Which of the crystals of space group Pm has the wanted band gap

Question: which of 9 crystals of space group Pm has a band gap of 3.033 eV, within 0.090 eV? Method: mBJ in VASP 6.6.1, one candidate per run. The geometries used here come from an earlier relaxation with PBEsol. The table below gives the known mean atomic mass of every candidate.

\begin{tabular}{lr}
\hline
candidate & mean atomic mass (u) \\
\hline
ScAl2BN4 & 20.7 \\
Al3BiO6 & 38.6 \\
ZnCd3Te2Se2 & 102.0 \\
Zn6Cd2TeSeS6 & 63.5 \\
KInH2Se2 & 52.3 \\
MgZn3O4 & 35.6 \\
AlGa2BAs4 & 59.6 \\
Al2GaInSb2As2 & 79.0 \\
Si7Ge9 & 53.1 \\
\hline
\end{tabular}

Earlier data on crystals of space group Pm link the mean atomic mass to the band gap. A higher mean atomic mass there mostly means a smaller band gap. This directs the search. Starting with KInH2Se2 gives 0.357 eV. Below the target. The search turns to ScAl2BN4, whose mean atomic mass is 20.7 u, a lower value. Its result is 3.161 eV. Too high. MgZn3O4 is chosen next for its higher mean atomic mass of 35.6 u. The result is 3.087 eV. This crystal is the match. The search took three runs.